The aim is to find the pressure at which the shortest interatomic distance of La2O3 (P-3m1) equals 2.282 Å to within 0.009 Å. Calculations were performed with PBEsol in the unnamed plane-wave code. Calculations are available only at -2, -1, 0, 3, 7, 30, 50 and 75 GPa.

The first run, at -2 GPa, gives 2.357 Å. Because pressure usually brings the atoms closer together and the present value is too high, setting 3 GPa was taken next. It gave 2.338 Å. Drawing a straight line through the last two points places the target at about 17.7 GPa. The run at 7 GPa, the nearest available setting, gives 2.326 Å. A straight line through the last two runs reaches the target at about 21.7 GPa. The nearest available setting is 30 GPa, which gives 2.277 Å. This value lies within the tolerance of the target, and the search stops here.